### Selecting one of the crystals of three elements by its minimum direct gap

The aim of this search is a minimum direct gap of 1.044 eV within 0.200 eV among 9 crystals of three elements. The minimum direct gap of each candidate was calculated individually with r2SCAN in GPAW 26.7.0.

Earlier calculations provide the formation energy for each candidate, as listed in the following table.

```
candidate  structure  formation energy (eV/atom)
LiAsSe2         C2/m                       −0.62
In4CO4        Cmc2_1                       −1.08
LiAlO2      P6_3/mmc                       −2.68
Cs2IBr        P4/mmm                       −2.00
CdPbSe2       I4/mcm                       −0.57
ZrTiO4         P-4m2                       −3.41
GaIn5As6       P-4m2                       −0.40
KCuO          I4/mmm                       −1.07
HfGeTe4       Cmc2_1                       −0.54
```

To choose among the candidates, I relied on earlier results for crystals of three elements: in these, the minimum direct gap is mostly smaller where the formation energy is higher. The minimum direct gap of CdPbSe2, the first candidate, is 0.274 eV. Since the result falls short of the target, the next candidate has a lower formation energy. I took KCuO (−1.07 eV/atom) and obtained 1.746 eV. A straight line through the last two results puts the target at a formation energy of about −0.83 eV/atom. Of the remaining candidates, LiAsSe2 comes nearest (−0.62 eV/atom), and it gives 0.507 eV. Based on the results so far and the rule that guided the search, the crystal I was looking for should have a formation energy between −1.07 eV/atom and −0.62 eV/atom. None of the candidates I had not yet tried falls in that range, so I ended the search after three runs. The closest result was that of LiAsSe2, with 0.507 eV.